## Change in volume per atom across point defects in crystals that contain selenium: looking for a match

Question for this entry: which of the 11 point defects in crystals that contain selenium reaches a change in volume per atom of -0.690 % (within 0.100 %)? Each candidate gets its own PET-OMat-S+D3(BJ) calculation in UPET.

Earlier calculations give the following distances to the site's neighbours for the candidates:

| candidate | crystal structure | defect | mean distance to neighbours (Å) |
|---|---|---|---|
| HfSeS | Cm | 11.1% N | 2.0505 |
| In4Se3S | C2/m | 6.25% Pb | 2.8098 |
| Al2Se2BrCl | Pmm2 | 6.25% Sb, −1.2% biaxial strain in the (001) plane | 2.7072 |
| GaIn3Te2Se2 | P3m1 | 8.33% Hg | 2.7850 |
| Ga2TeSe | P3m1 | Bi-doped, cell of 32 atoms | 2.7212 |
| ZrHf3Se2S6 | Cm | I-doped, cell of 24 atoms | 2.9220 |
| Ga3InSeS3 | P3m1 | Bi-doped, cell of 32 atoms | 2.7149 |
| Sn3Se2S4 | P-3m1 | As-doped, cell of 36 atoms | 2.7076 |
| W4Te3Se5 | P3m1 | Bi-doped, cell of 36 atoms | 2.8535 |
| MgAl2Se2S2 | R-3m | 25% I, −2.4% biaxial strain in the (0001) plane | 2.8093 |
| BiSb3Te5Se | R3m | I-doped, cell of 30 atoms | 3.2054 |

I go by a trend among point defects in crystals that contain selenium: a larger distance to the site's neighbours usually comes with a larger change in volume per atom.

1. Starting with I-doped ZrHf3Se2S6, I get a change in volume per atom of 1.551 %.
2. Above target. Next candidate: HfSeS with 11.1% N, distance to the site's neighbours 2.0505 Å, which is smaller. It gives -0.741 %.

Good enough: this crystal meets the target, and it took two runs.